The search covers 14 crystals that contain barium, looking for a bulk modulus of 75.38 GPa within 4.00 GPa, and each candidate is calculated individually with rigid-ion Morse in LAMMPS. From earlier calculations, the volume per atom of each candidate is already known:

\begin{tabular}{lrr}
\hline
candidate & structure & volume per atom (Å³) \\
\hline
Ba2ZrGeO6 & P4/mmm & 13.468 \\
Ba2ZrTiO6 & Fm-3m & 13.710 \\
Ba3Ti2SnO9 & P-3m1 & 13.206 \\
BaSrZrSnO6 & Pmm2 & 14.170 \\
BaSrZrO4 & Cmcm & 16.459 \\
BaCaZr2O6 & Cmcm & 13.976 \\
BaSrZrGeO6 & F-43m & 12.953 \\
Ba3SrSn4O12 & Im-3m & 13.896 \\
BaSr2Sn3O9 & P-3m1 & 13.659 \\
Ba2SrCaTi4O12 & I4/mmm & 12.284 \\
BaSrZrTiO6 & P4\_2/mmc & 13.425 \\
Ba2SrTi3O9 & Cmmm & 12.575 \\
BaSr2O3 & P-3m1 & 18.189 \\
BaSrZr2O6 & Pmma & 14.549 \\
\hline
\end{tabular}

In earlier results for crystals that contain barium, those with a larger volume per atom have mostly had a lower bulk modulus, and this guides the choice here.

The first candidate is BaSrZrGeO6, and its bulk modulus comes out at 186.64 GPa. Being too high, this calls for a candidate with a volume per atom that is larger. BaSrZrO4, at 16.459 Å³, gives 114.70 GPa. As the result lies above the target, the search continues with BaSr2O3, where the volume per atom is larger at 18.189 Å³, and obtains 68.90 GPa. Going by the results so far and the rule that guided the search, the crystal we want should have a volume per atom somewhere between 16.459 Å³ and 18.189 Å³, but none of the candidates still untried falls in that range. The closest result came from BaSr2O3, at 68.90 GPa, so this is where the search ends after three runs.